The share of N replaced by As required for a chosen Young's modulus in InN (zinc blende)

We wish to determine the share of N replaced by As for which InN (zinc blende) has a Young's modulus of 77.13 GPa, allowing a tolerance of 1.00 GPa. Each trial is a calculation with r2SCAN, carried out in VASP 6.6.1. Runs may be carried out at 0, 25, 50, 75 and 100 %, and at no other settings.

A first calculation at 100 % gives a value of 73.99 GPa. The first run was placed at one end of the range of settings, and its result came out too low. Only settings on one side are left to try, so the search moves to 50 %, which gives 86.55 GPa. The target lies between the results at 50 % and 100 %. We therefore try 75 %, which lies between them, and obtain 77.16 GPa. This agrees with the target within the tolerance, and the search concludes. Interpolated between the runs, the setting for exactly 77.13 GPa is about 75.2 %.